### Setting the mean nearest-neighbour distance of Mn3FeNi12 (P4/mmm) by variation of biaxial strain in the (001) plane

For Mn3FeNi12 (P4/mmm), the biaxial strain in the (001) plane is varied until the mean nearest-neighbour distance comes to 2.4319 Å within 0.0005 Å. Method: LDA, program: VASP 6.6.1. Calculations can be carried out at 0, +1.5, +3 and +4.5 % and at no other settings.

The search begins at 0 %, which gives 2.4379 Å.

With the first value too high and the first setting already at the edge of the range, all remaining candidates lie on one side. The run at +1.5 % followed, giving 2.4355 Å.

The last step went the right way but not far enough, so +3 % is tried next. It gives 2.4320 Å.

This meets the target of 2.4319 Å within the tolerance. No further runs were made.